**How the strain along [110] under uniaxial stress controls the uniaxial stress of AlSb (zinc blende)**

The target is a uniaxial stress of 2.095 GPa for AlSb (zinc blende), with a tolerance of 0.200 GPa. The setting to be varied is the strain along [110] under uniaxial stress. All runs use PBEsol in Quantum ESPRESSO 7.5. Calculations are available only at the following settings: -3, -1.5, +1.5 and +3 %.

The search starts at +1.5 %, which gives 1.135 GPa.

So far the result is too low. It is known that more stretching needs more tensile stress. The search therefore moves to +3 %. The value there is 2.201 GPa.

That value falls within the tolerance, and the search stops here.